Searching crystals that contain germanium for a target density

Candidates from a set of 8 crystals that contain germanium are calculated one at a time with r2SCAN+SOC in the unnamed code, until one shows a density of 5.780 g/cm³ within 0.300 g/cm³.

The table below lists the mean atomic mass of each candidate, which is known beforehand.

```
candidate          mean atomic mass (u)
BaAg2Ge2 (I4/mmm)                  99.7
Au4GePb (I-4m2)                   178.0
SiGeSnN4 (Pm)                      39.4
Si2Ge2SnC (P3m1)                   55.4
ZrTiSi2Ge2 (F222)                  56.8
GeC (P3m1)                         42.3
TaV2Ge6 (C222)                     79.8
W2SiGe3 (Amm2)                    102.3
```

For crystals that contain germanium, earlier results link a higher mean atomic mass to a higher density in most cases, which directs the search.

1. For Si2Ge2SnC, the first candidate, we obtain a density of 4.724 g/cm³.
2. Since the result is too low, the next candidate has a higher mean atomic mass. For TaV2Ge6 (79.8 u), we obtain 8.836 g/cm³.
3. A linear estimate from the last two points suggests a mean atomic mass near 61.7 u. The closest remaining candidate is ZrTiSi2Ge2, at 56.8 u, giving 5.823 g/cm³.

With this result, the search finds the crystal that matches the target of 5.780 g/cm³.